Among 13 crystals of four elements, we look for one with a density of 3.677 g/cm³, to within 0.200 g/cm³. Each candidate is calculated in turn with PBE, using the unnamed plane-wave code.

The following table shows the mean atomic mass, which is known for every candidate.

| candidate | mean atomic mass (u) |
|---|---|
| HfZn2AuPd4 (R-3m) | 116.5 |
| BaHfSO2 (P4/mmm) | 76.0 |
| CsCuAuBr3 (Ama2) | 105.5 |
| LiOsPb2O6 (Fm-3m) | 70.8 |
| Zr2HfTiN4 (P2/m) | 58.1 |
| Ca3BAsO3 (P6_3/mmc) | 31.7 |
| Li2CuMo2O8 (P-1) | 30.6 |
| TiV2WO10 (Pmn2_1) | 35.3 |
| Ca4SnPbO8 (P2/m) | 43.9 |
| CdCu3Ge4O8 (Pm) | 45.1 |
| Al4SbAs2P (Amm2) | 51.3 |
| HfTi2Ge3O9 (P4mm) | 42.4 |
| WMoSi2Ge2 (Amm2) | 80.2 |

In earlier results for crystals of four elements, the mean atomic mass and the density mostly rise together: a higher mean atomic mass tends to come with a higher density. This informs which candidate we take. The first candidate is CdCu3Ge4O8, and its density comes out as 4.345 g/cm³. Since the value is too high, we pick a candidate with a lower mean atomic mass. That is TiV2WO10, at 35.3 u, which yields 3.646 g/cm³. The search is complete after two runs, since this crystal meets the requirement.